# Finding a wanted maximum atomic spin moment among crystals of space group P3m1

Aim: among 10 crystals of space group P3m1, find one with a maximum atomic spin moment of 1.709 μB, within 0.070 μB. Candidates are calculated one by one with PBEsol in GPAW.

Earlier calculations already provide the volumes per atom of the candidates, shown here:

| candidate | volume per atom (Å³) |
|---|---|
| Ti4WCN4 | 9.83 |
| CoAg | 13.71 |
| MnMoAsP | 14.05 |
| MnCdS2 | 22.88 |
| TiAlCo8Mo2 | 11.69 |
| MnCoMo2Ge2 | 13.56 |
| Fe6Si3SnPb2 | 15.10 |
| Co2NCl | 12.36 |
| In2Co2NiAu | 14.35 |
| Co2Ag5Pd2Sn3 | 16.46 |

Earlier results for crystals of space group P3m1 show that a larger volume per atom mostly goes with a larger maximum atomic spin moment, which guides the choice.

First up is TiAlCo8Mo2, at 0.845 μB.

To go up, the next choice is In2Co2NiAu, whose volume per atom of 14.35 Å³ is larger. It gives 0.893 μB.

Since the result falls short of the target, the next candidate is chosen with a larger volume per atom. This is Co2Ag5Pd2Sn3, with a volume per atom of 16.46 Å³, and its calculation yields 1.720 μB.

This is the crystal that was wanted, and the search ends.